## Search among crystals of space group Imma for a given maximum zone-centre phonon frequency without LO shift

This memo covers a search through 13 crystals of space group Imma for a maximum zone-centre phonon frequency without LO shift of 557.70 cm⁻¹, with a tolerance of 10.00 cm⁻¹. I run PET-OMAD-S calculations in UPET on one candidate at a time. Earlier calculations give the mean nearest-neighbour distance for each candidate, as follows.

\begin{tabular}{lr}
\hline
candidate & mean nearest-neighbour distance (Å) \\
\hline
TiSnSe4 & 2.58 \\
Zr4SiC & 2.35 \\
WMoO6 & 1.82 \\
TiCoCuO4 & 1.94 \\
BaPbO3 & 2.28 \\
HfSnS4 & 2.54 \\
HfSnSe4 & 2.67 \\
Hf4SiC & 2.33 \\
ZrNbW & 2.85 \\
AlCuW & 2.52 \\
MgPtPb & 2.76 \\
TiSnS4 & 2.45 \\
LuAlSn & 2.89 \\
\hline
\end{tabular}

Earlier results for crystals of space group Imma show that those with a larger mean nearest-neighbour distance mostly have a lower maximum zone-centre phonon frequency without LO shift. This relation guides the choice among the candidates. The first candidate is TiSnS4, with a maximum zone-centre phonon frequency without LO shift of 348.74 cm⁻¹. Below the target, so next comes BaPbO3, whose mean nearest-neighbour distance is smaller at 2.28 Å. It gives 575.62 cm⁻¹. Linear estimate from the last two results: a mean nearest-neighbour distance of about 2.29 Å. Nearest remaining candidate: Hf4SiC, with 2.33 Å. Result: 562.60 cm⁻¹. That matches the target of 557.70 cm⁻¹, and the search ends after three runs.